### Finding a crystal with a given maximum zone-centre phonon frequency without LO shift among crystals of three elements

Among 13 crystals of three elements, I searched for one whose maximum zone-centre phonon frequency without LO shift is 624.71 cm⁻¹ to within 20.00 cm⁻¹. Each candidate was calculated separately with LDA in SIESTA.

The mean nearest-neighbour distance of each candidate is known from earlier calculations and is listed below.

```
candidate     structure  mean nearest-neighbour distance (Å)
ZnPbTe2           P-4m2                                2.771
Mg2BiBr             R3m                                2.780
TaFeSb     half-Heusler                                2.534
PtSnS4             P2/m                                2.418
HfSO              P2_13                                2.213
Mg3Te2Se           P3m1                                2.668
GaAlAs2             R3m                                2.448
LiAgCl2            R-3m                                2.570
NiPtTe2             R3m                                2.532
Ti2AlC         P6_3/mmc                                2.272
Mg2CdBi2          P-3m1                                2.964
KInO2              R-3m                                2.248
Bi2Te2Se           R-3m                                3.054
```

Earlier results for crystals of three elements show that those with a larger mean nearest-neighbour distance mostly have a lower maximum zone-centre phonon frequency without LO shift. I use this to guide the choice.

I started with GaAlAs2 and obtained 366.24 cm⁻¹. Since the value falls short of the target, I took KInO2, whose mean nearest-neighbour distance is smaller at 2.248 Å. The result was 523.66 cm⁻¹. The result is below the target. Next came HfSO, with a smaller mean nearest-neighbour distance of 2.213 Å, which gave 624.29 cm⁻¹. This crystal is the one I was looking for.